A value of the pressure is looked for at which the mean nearest-neighbour distance of Mg2Si (antifluorite) lies within 0.005 Å of 2.691 Å. The calculations are done in Quantum ESPRESSO 7.5 with PBEsol. The choice of settings is limited, since a run can be set up only at 0, 2, 4 and 6 GPa.

To begin with, a calculation is made at 0 GPa. It gives 2.738 Å. So far the result is too high. It is known that pressure usually brings the atoms closer together. Accordingly, 4 GPa is tried next, and 2.681 Å is obtained. At 0 GPa and 4 GPa, one result is above the target and the other below it. A run at 2 GPa, between the two, gives 2.708 Å. The target of 2.691 Å lies between the results for the neighbouring settings 2 GPa and 4 GPa, but neither result is within the tolerance. No setting meets the target. The closest is 4 GPa, with 2.681 Å. A straight line between the two results reaches the target at about 3.3 GPa.